# The formation energy of crystals that contain niobium: finding a suitable crystal

Our task is to find, among 12 crystals that contain niobium, a crystal whose formation energy equals -0.756 eV/atom within 0.050 eV/atom. Calculations with PET-OMat-S in UPET are carried out for one candidate at a time. We begin from the values of mean nearest-neighbour distance found in earlier calculations, which are given for each candidate in the table.

```
candidate            mean nearest-neighbour distance (Å)
HfNbSi2 (R-3m)                                      2.61
NbCu (WC type)                                      2.78
Nb3AlAgMo3 (Pmm2)                                   2.58
TaNbTe8 (P422)                                      2.88
Nb4Co4NiRu (P4/mmm)                                 2.61
ZrTi2NbSi4 (Pm)                                     2.52
Nb5Te2S2 (C2/m)                                     2.61
Zr3NbN4 (Pm-3m)                                     2.28
NbW2 (I4/mmm)                                       2.77
Ti2Nb3MoN6 (Cm)                                     2.12
Ta2NbC3 (I4/mmm)                                    2.23
NbCo2ReP2 (Pmn2_1)                                  2.27
```

Among crystals that contain niobium, a larger mean nearest-neighbour distance has mostly gone together with a higher formation energy in earlier results. We use this tendency to choose among the candidates. Starting with Ti2Nb3MoN6, we obtain -1.116 eV/atom. Too low a value calls for a larger mean nearest-neighbour distance. The next candidate is Zr3NbN4, at 2.28 Å, and it yields -1.588 eV/atom. The rule of thumb fails for Zr3NbN4, whose result lies further from the target. Other factors besides the mean nearest-neighbour distance must play a part. We continue the search. As the result is too low, we proceed to HfNbSi2, whose mean nearest-neighbour distance of 2.61 Å is larger. The calculation gives -0.403 eV/atom. Assuming a straight-line relation between the last two results, we arrive at a mean nearest-neighbour distance of about 2.51 Å. Taking ZrTi2NbSi4, at 2.52 Å the nearest remaining, we find -0.760 eV/atom. This meets the requirement, and the search is complete after four runs.